**Target mean nearest-neighbour distance of BaHgF4 (R-3m): scan over pressure**

We searched for the pressure that brought the mean nearest-neighbour distance of BaHgF4 (R-3m) to 2.426 Å, within 0.003 Å, using PBEsol calculations in VASP. The available settings were 0, 2, 4 and 8 GPa, and no runs were made at other values.

Starting at 0 GPa, the calculation returned 2.446 Å.

The next setting followed from physics: pressure usually brings the atoms closer together. As the value was too high, we ran 2 GPa, which gave 2.428 Å. With this result inside the tolerance, the search was complete after two runs.